This section follows a search for the pressure that gives Ca (fcc) a density of 1.642 g/cm³, within 0.020 g/cm³, the density being calculated with MACE-MPA-0 in MACE. The calculations, however, can be carried out only at the settings 0, 1, 2 and 4 GPa, and the answer must therefore be sought among these values.

The search opens with a run at 0 GPa, which gives 1.562 g/cm³. It is known that pressure raises the density. With the current value too low, this fixes the side on which the search must continue, and the run with 1 GPa returned 1.654 g/cm³. With this value inside the tolerance, the search comes to an end.